At which pressure does the Fermi velocity of AgW3 (Cmmm) reach 5.49 ×10⁵ m/s, within 0.01 ×10⁵ m/s? Calculations with PBEsol in SIESTA answer this. The available settings are limited to 0, 1.5, 3 and 4.5 GPa.

A first calculation at 0 GPa yields 5.44 ×10⁵ m/s. The starting setting lay at the limit of the range, and its value was below the target. All remaining candidates lay on one side of it. 3 GPa was tried next and gave 5.53 ×10⁵ m/s. A linear estimate points to roughly 1.7 GPa, so the next run is at the nearest setting, 1.5 GPa. It gives 5.48 ×10⁵ m/s. The target of 5.49 ×10⁵ m/s is met within the tolerance, and the search is complete.